Biaxial strain in the (10-10) plane required for a given density of AlInO3 (P6_3/mmc)

This search looks for the biaxial strain in the (10-10) plane that gives AlInO3 (P6_3/mmc) a density of 5.49 g/cm³, allowing 0.01 g/cm³. All runs are done in the unnamed code with PBE. Runs are possible only at the following settings: -1, 0, +1 and +2 %.

The search starts at 0 %, which gives 5.61 g/cm³.

With the result too high, the search turns to the side indicated by physics: stretching a crystal usually lowers its density. Accordingly, +2 % is run next and returns 5.49 g/cm³.

That lies within the tolerance, so no further run is needed. Total: two runs.